# Adjustment of strain along [11-20] under uniaxial stress to reach a chosen volume per atom for BN (wurtzite)

The aim is to find the strain along [11-20] under uniaxial stress that brings the volume per atom of BN (wurtzite) to 5.74 Å³ within 0.01 Å³, using PBEsol calculations performed in VASP. The available runs are restricted to the settings -3, -2, -1 and 0 %.

The first run, at -1 %, gives 5.84 Å³. The last value was too high. Because stretching a crystal usually gives it more volume, the search continued at -3 %, where the value is 5.74 Å³. This lies within the tolerance, and the search is complete after two runs.